Tuning the lattice parameter c of ThCdIr (P-62m) by share of Th replaced by La

Looking for the share of Th replaced by La that gives ThCdIr (P-62m) a lattice parameter c of 4.15 Å (within 0.01 Å). Using r2SCAN in VASP. We can compute at 0, 33.3, 66.7 and 100 % and at no other settings.

First run at 33.3 %: 4.07 Å. Value too low so far. Direction unknown, so tried 66.7 %. Got 4.08 Å. Closer, still short. Further to 100 %. Result: 4.15 Å. That is within the tolerance. We stop here.